For H5C9SClO (P-1), find the pressure that gives a minimum direct gap of 1.193 eV, to within 0.006 eV. You compute each setting with rVV10 in the unnamed plane-wave code. You can run the calculation only at 0, 1, 2 and 3 GPa.

The search begins at 0 GPa, which gives 1.245 eV. The first value is too high, and the setting behind it already lies at the edge of the range. The remaining candidates all lie on one side, and 2 GPa comes next. It yields 1.159 eV.

A straight line through the two latest points meets the target at roughly 1.2 GPa. At 1 GPa, the nearest setting, the result is 1.197 eV. This lies within the tolerance, so the search stops.